For MgZn2O3 (P3m1), the pressure is varied until the band gap equals 1.22 eV within 0.01 eV. Each run is a PBE calculation in GPAW. Runs are available only at the following settings: 0, 4, 8, 12 and 16 GPa.

Run 1 at 4 GPa: 1.28 eV.

This is above the target. One run does not show which direction to go, so a second run is made at 8 GPa. It gives 1.34 eV.

From a straight line through the two latest results, the target falls at roughly 0.0 GPa. The closest available setting is 0 GPa. It yields 1.23 eV.

The target of 1.22 eV is met within tolerance, and the search stops here.